Solving for the thickness of a film with (11-20) faces at which Sc2BiP (P6_3/mmc) reaches a target mean nearest-neighbour distance

The question is at which thickness of a film with (11-20) faces the mean nearest-neighbour distance of Sc2BiP (P6_3/mmc) reaches 2.6382 Å. A tolerance of 0.0020 Å is allowed. Calculations with r2SCAN in the unnamed code answer it. The search is limited to the settings 3.8, 5.7, 7.6 and 9.4 Å.

First run: at 9.4 Å, the value is 2.6746 Å.

An extreme setting was tried first. The value there is too high. Only one direction is left open. Setting 7.6 Å is run next. It yields 2.6607 Å.

The last step went the right way but not far enough. So the next run is at 3.8 Å, further on. It gives 2.6391 Å.

This matches the target of 2.6382 Å within the tolerance. The search ends after three runs.